Suppose we need a crystal with a minimum direct gap of 0.47 eV, within 0.04 eV, from a set of 9 films with (010) faces that contain arsenic. Calculations with PBE in the unnamed plane-wave code are done for one candidate after another.

Earlier calculations provide the mean nearest-neighbour distance of each candidate, and we list these values here.

```
candidate,crystal structure,film,mean nearest-neighbour distance (Å)
Al2Ga2InAs2P3(010),Cm,8.0 Å,2.3999
GaIn5As6(010),Cm,13.0 Å,2.5992
Al6As5P(010),Cm,18.1 Å,2.4326
AlGaInAs3(010),Imm2,4.2 Å,2.4633
GaInAsP(010),Cm,10.3 Å,2.4564
Al6SbAs3P2(010),Cm,12.1 Å,2.4148
Al2Ga2AsN3(010),Cm,6.8 Å,1.9340
Al5Ga5In5Sb6As9(010),–,"10 Å, Sb at the surface",2.5389
In4As2PN(010),Cm,4.1 Å,2.3361
```

The choice is guided by a trend seen in earlier results for films with (010) faces that contain arsenic: a larger mean nearest-neighbour distance mostly comes with a smaller minimum direct gap. For In4As2PN(010), the first candidate, the result is 1.66 eV. Since the result is too high, we move to GaIn5As6(010), whose mean nearest-neighbour distance of 2.5992 Å is larger. Its result is 0.48 eV. It matches the target of 0.47 eV, and the search stops with this crystal.